The task is to find the biaxial strain in the (11-20) plane at which MgZnSn2O6 (R3) has a volume per atom of 11.98 Å³, to within 0.02 Å³. The calculations use PBE in VASP. Calculations are available only at the following settings: 0, +1, +2 and +3 %.

A first calculation at 0 % yields 11.82 Å³. The value so far is too low. Since stretching a crystal usually gives it more volume, the next setting to try is +1 %, which gives 11.97 Å³. That result is close enough to the target of 11.98 Å³, and no further runs are needed.